# Finding the strain along [11-20] under uniaxial stress that gives ZnS (P6_3mc) its target volume per atom

For ZnS (P6_3mc), we are looking for the strain along [11-20] under uniaxial stress that gives a volume per atom of 18.850 Å³ within 0.010 Å³. Each run is an LDA calculation in CP2K 2026.2. Only -2, -1, 0, +1 and +2 % are open to us as settings for the runs.

We started at 0 % and got 18.708 Å³.
So far the result is too low. Since stretching a crystal usually gives it more volume, we moved to +1 % next, and that gave 18.781 Å³.
A linear estimate from the last two runs points to about +1.9 %. The nearest available setting is +2 %, and it gives 18.851 Å³.
We are now within the tolerance of the target, so no further runs are needed. In total the search took three runs.